Target for InB7N8 (Cmm2): lattice parameter b of 12.244 Å, tolerance 0.070 Å. The setting varied is pressure. Calculations use rev-vdW-DF2 in VASP. The available settings are 0, 2, 4 and 8 GPa, and no others can be run.

The first calculation, at 4 GPa, returns 11.887 Å. Current result: too low. Because pressure usually shortens the lattice parameters, 2 GPa is the setting to try next. The run gives 12.258 Å. This result is close enough to 12.244 Å, and the search ends. Interpolated setting for exactly 12.244 Å: about 2.08 GPa.